At which share of Sc replaced by Al does the formation energy of Sc3BiO6 (R3) reach -3.05 eV/atom, within 0.02 eV/atom? This is determined by calculations with SCAN in VASP. No settings other than 0, 33.3, 66.7 and 100 % were considered in the calculations.

The search is started at 100 %, where -2.72 eV/atom is obtained. The extreme setting used first gave too high a value. Consequently, only the settings on one side were left to be tried, and the run with 66.7 % followed, yielding -2.92 eV/atom.

By a linear estimate from the last two runs, the target lies at about 45 %. The run is made at the nearest available setting, 33.3 %, and gives -3.05 eV/atom. The deviation from the target is within the tolerance. The search was therefore closed.